## Finding a target bulk modulus among crystals of space group F-43m

The task is to find, among 13 crystals of space group F-43m, one with a bulk modulus of 184.55 GPa, to within 7.00 GPa. Each candidate is calculated separately with PET-OMat-S in UPET. For each candidate, the volume per atom is already known from previous calculations:

```
candidate   volume per atom (Å³)
Li2InNi                    14.81
GeSnO4                     25.10
CsRbSnI6                   47.72
ZrHfAlPd                   18.66
LaMgAlAu                   23.15
CsRbSnBr6                  38.57
Ni4SiGeO8                   9.91
Cr4CdCoO8                  11.49
Sc4MnZnSe8                 24.54
TaCo4W                     12.30
ZrInFeCo                   15.36
AlNiCu2                    11.96
LaScIr4                    18.21
```

To choose among the candidates, we use what earlier results for crystals of space group F-43m show: a larger volume per atom mostly comes with a lower bulk modulus.

The first candidate is ZrHfAlPd, with a bulk modulus of 109.24 GPa.

The value is too low. A smaller volume per atom should help, so Ni4SiGeO8 (9.91 Å³) is next. Its result is 182.49 GPa.

This crystal meets the target of 184.55 GPa, and the search stops after two runs.